Among 9 crystals that contain tin, a crystal with a band gap of 0.67 eV, within 0.10 eV, was sought. Candidates were calculated one after another using r2SCANh in VASP. All structures used here had been relaxed beforehand with PBEsol. The table below gives the known mean atomic mass of each candidate.

| candidate | structure | mean atomic mass (u) |
|---|---|---|
| HfCd2SnO6 | P4/m | 61.8 |
| CsRbSnI6 | F-43m | 122.1 |
| Ba2TiSnO6 | Fm-3m | 53.7 |
| ZrSnO3 | P4mm | 51.6 |
| Rb2SnI6 | Fm-3m | 116.8 |
| Ba2ZrSnO6 | P4/mmm | 58.1 |
| Ba4Zr2SnPbO12 | I4/mmm | 62.5 |
| SnO2 | Fd-3m | 50.2 |
| MgCdCu4Sn2S8 | P-42m | 55.3 |

In earlier results for crystals that contain tin, a smaller band gap was mostly found where the mean atomic mass was higher. This trend guided the search.

Starting with Ba2ZrSnO6, the result was 3.95 eV. The result was above the target, so the next candidate had a higher mean atomic mass. This was Rb2SnI6 (116.8 u), which gave 0.67 eV. With a result within the tolerance around the target of 0.67 eV, this crystal was taken as the match after two runs.